We have 11 crystals of two elements, and we want to find one with a longitudinal speed of sound of 4.0 km/s, within 0.1 km/s. The longitudinal speed of sound is calculated with PBEsol in the unnamed plane-wave code, one candidate at a time. For each candidate, the volume per atom is already known from earlier calculations. The table that follows lists them.

| candidate | structure | volume per atom (Å³) |
|---|---|---|
| LaIn3 | Cu3Au type | 26.01 |
| Ti4O | Pm-3m | 13.87 |
| TiW4 | R-3m | 15.56 |
| WN | WC type | 10.06 |
| InPd3 | Cu3Au type | 15.64 |
| Ir3Ge | I4/mcm | 14.13 |
| RuSn2 | I4/mcm | 19.23 |
| CrPt4 | I4/m | 14.38 |
| Ge3C | P-4m2 | 16.84 |
| CsIn | Fd-3m | 36.88 |
| Fe3As | Pm-3n | 11.65 |

Let us use what is already known about crystals of two elements. For these crystals, earlier results show that a larger volume per atom mostly comes with a lower longitudinal speed of sound, and this helps us decide which candidate to try.

We start with Ge3C, whose longitudinal speed of sound comes out as 5.8 km/s.

Since the value exceeds the target, the next candidate should have a larger volume per atom. The calculation for LaIn3, whose volume per atom is 26.01 Å³, gives 3.6 km/s.

Too low. So the next pick has a smaller volume per atom. RuSn2, with 19.23 Å³, gives 4.8 km/s.

Here the search stops without a result. If we follow the rule that guided it and look at the values gathered so far, the volume per atom we are after should be between 19.23 Å³ and 26.01 Å³. No untried candidate sits inside those bounds. Of all the crystals we computed in three runs, LaIn3 came closest, with a value of 3.6 km/s.